### Which biaxial strain in the (010) plane brings the volume per atom of ZrTi2NbO8 (C222) to a set value?

We look for the biaxial strain in the (010) plane that brings the volume per atom of ZrTi2NbO8 (C222) to 13.11 Å³, with a tolerance of 0.01 Å³. Each run uses PBE in SIESTA 5.4.2. For this task, you pick your runs from 0, +0.8, +1.6 and +2.4 % and from nothing else.

Run one uses 0 % and returns 12.91 Å³. The current value is too low. From physics we know that stretching a crystal usually gives it more volume, so +1.6 % is the sensible next choice. It yields 13.03 Å³.

A straight line through the two latest points meets the target at roughly +2.67 %. At +2.4 %, the nearest setting, the result is 13.11 Å³. The value is within the tolerance, and the search ends after three runs.